At which biaxial strain in the (0001) plane does AlN (wurtzite) have an in-plane stress of 4.42 GPa? A deviation of up to 0.40 GPa is accepted. The search uses PBEsol calculations run in GPAW 26.7.0. The set of accessible settings is limited to -1, -0.5, +0.5 and +1 %.

The first run is made at -1 %. It gives -4.68 GPa. The last result was too low. It follows from physics that more stretching needs more tensile stress. The search accordingly proceeds to +0.5 %. The run gives 2.20 GPa. A linear estimate from the last two runs gives about +0.98 %. The closest setting available is +1 %. The run there gives 4.31 GPa. This value is within the tolerance around the target of 4.42 GPa. The search is complete after three runs.

Below, the runs are listed in the order in which they were carried out.

```
strain (%)	in-plane stress (GPa)
-1	-4.68
0.5	2.20
1	4.31
```